Which of 8 crystals that contain selenium has a minimum direct gap of 0.66 eV, within 0.04 eV? To find out, we calculate the minimum direct gap of one candidate after another with rVV10 in Quantum ESPRESSO. The crystal structures used here had been relaxed beforehand with r2SCAN. Each candidate's mean atomic mass, which is known beforehand, is given below.

```
candidate           mean atomic mass (u)
Mg3Zn3Te5Se (P3m1)                  82.2
Cd2SeS (Pmn2_1)                     84.0
Cd4SeS3 (Pm)                        78.1
Ge2TeSe (Cm)                        88.0
CaSe (rock salt)                    59.5
Pb2TeSe (Cm)                       155.2
Zn4SeS3 (Pm)                        54.6
CuBSe2 (I-42d)                      58.1
```

Since earlier results for crystals that contain selenium show that a higher mean atomic mass mostly goes with a smaller minimum direct gap, the mean atomic mass serves as a guide in this search.

We start with CuBSe2, which gives 1.45 eV. The result lies above the target. We therefore move to a higher mean atomic mass and calculate Ge2TeSe (88.0 u), which yields 0.60 eV. Following a straight line through the last two results, the target should lie near a mean atomic mass of 85.9 u. The closest remaining candidate, Cd2SeS at 84.0 u, gives 0.47 eV. Contrary to the rule of thumb, Cd2SeS lies further from the target than before. So the mean atomic mass does not decide alone, and we go on. To bring the value up, we go to a lower mean atomic mass. The candidate Cd4SeS3, at 78.1 u, gives 0.67 eV. It matches the target of 0.66 eV within the tolerance, and the search stops after four runs.